# Matching a target volume per atom within a set of crystals of space group C2/m

Target: a volume per atom of 13.51 Å³, within 0.70 Å³, among 13 crystals of space group C2/m. Candidates are calculated one at a time with PET-OMat-S in UPET. For each candidate the mean atomic mass is known in advance:

| candidate | mean atomic mass (u) |
|---|---|
| Ti3NbO8 | 30 |
| Ti7C2N5 | 31 |
| ZrTa4C5 | 88 |
| Sc3Ga2N5 | 34 |
| HfTaNb2N4 | 75 |
| Ti5MoN6 | 35 |
| Ca3V2O8 | 27 |
| NbMoAs4 | 81 |
| Ag2IBr | 106 |
| NaMnO2 | 27 |
| Hf2Ta3 | 180 |
| K2BiSbS4 | 67 |
| ScIn7N8 | 60 |

The choice relies on earlier results for crystals of space group C2/m: where the mean atomic mass is higher, the volume per atom is mostly larger. The search begins with NaMnO2, which gives 11.34 Å³. The value is too low. Ti5MoN6, with a higher mean atomic mass of 35 u, comes next and gives 9.69 Å³. Against the rule of thumb, Ti5MoN6 lies further from the target. So mean atomic mass does not decide alone. The search goes on. To bring the value up, the next candidate should have a higher mean atomic mass. The choice is ScIn7N8, at 60 u, which gives 12.88 Å³. This crystal is the one sought. Search complete.